Using Quantum ESPRESSO 7.5 at the PBE level, we search for the thickness of a hydrogen-capped film with (111) faces that brings the band gap of Ge (diamond) to 0.25 eV within 0.02 eV. Within this study, simulations are restricted to 6.6, 10, 13.3 and 16.6 Å.

At 6.6 Å, the initial calculation yields 0.56 eV. An initial calculation at the limit of the range gave a value above the target. Only settings in one direction are therefore left, and 13.3 Å follows with 0.24 eV. Reaching 0.24 eV at 13.3 Å, the calculation meets the target.